**Locating a crystal with a set ionisation energy among films that contain phosphorus**

Which of 11 films that contain phosphorus has an ionisation energy of 5.346 eV, within 0.030 eV? The ionisation energy is calculated with HSE03 in VASP 6.6.1, one candidate at a time. Structures were relaxed beforehand with PBE. Values of the band gap, taken from earlier calculations, are listed for all candidates.

```
candidate          crystal structure                    film  band gap (eV)
Ga4As3P(11-20)                   R3m                  10.1 Å            1.3
Al5As3P2(11-20)                  R3m                   8.0 Å            1.7
ZnSnAsP(010)                      Cc                  12.3 Å            1.0
B2SbP(11-20)                    P3m1                   8.7 Å            0.8
Al2In2P3N(11-20)                   –   8 Å, N at the surface            1.4
Na3P(0001)                  P6_3/mmc                  17.7 Å            0.9
Al2In2SbP3(11-20)                  –  8 Å, Sb at the surface            1.8
In2PN(11-20)                    P3m1                   9.7 Å            0.6
Ga2SbP(110)                   Pmn2_1                  10.7 Å            1.3
Al2In3As4P(010)                   Cm                   8.4 Å            1.8
ZnGeP2(110)                    I-42d                   3.9 Å            1.8
```

For films that contain phosphorus, earlier results link a larger band gap to a higher ionisation energy in most cases. The choice follows this rule. Al5As3P2(11-20) is calculated first and gives 5.864 eV. This is too high, so the next candidate has a smaller band gap: Al2In2P3N(11-20), with 1.4 eV. It gives 5.461 eV. Too high. Next is a crystal with a smaller band gap: Ga4As3P(11-20), at 1.3 eV. It gives 5.339 eV. This is within the tolerance, and the search stops at this crystal after three runs.